The question here is at which biaxial strain in the (001) plane the density of IrSn4 (Ccce) reaches 9.61 g/cm³, within 0.02 g/cm³, and calculations with r2SCAN in VASP 6.6.1 are used to answer it. Only the settings -1.5, -0.75, 0, +0.75 and +1.5 % are open to calculation, which means that the value in question has to be located within this fixed set.

A first calculation at −1.5 % yields 9.66 g/cm³.
It is known that stretching a crystal usually lowers its density. With the current value too high, this fixes the side on which the search must continue, and the run with −0.75 % returned 9.62 g/cm³.
This meets the target 9.61 g/cm³ within the tolerance, which concludes the search after two runs.